Finding the biaxial strain in the (001) plane that gives ScGe2SbTe2 (P4mm) a chosen volume per atom

The task is to find the biaxial strain in the (001) plane at which ScGe2SbTe2 (P4mm) has a volume per atom of 23.01 Å³, give or take 0.03 Å³. We use PBEsol in VASP and try one setting after another. Only -1, -0.5, 0, +0.5 and +1 % are available as settings for the runs, and any answer must be chosen from among them.

We begin with a first run at 0 %, which gives 23.15 Å³. Because the current value is too high, we need to push it the other way. Here a basic physical fact helps: stretching a crystal usually gives it more volume. Following it, we choose -1 % and obtain 22.91 Å³. A straight line through the last two runs reaches the target at about -0.58 %. The nearest setting available is -0.5 %, and it gives 23.02 Å³. The result lies within the tolerance, which means the search is finished. Reaching 23.01 Å³ took three runs.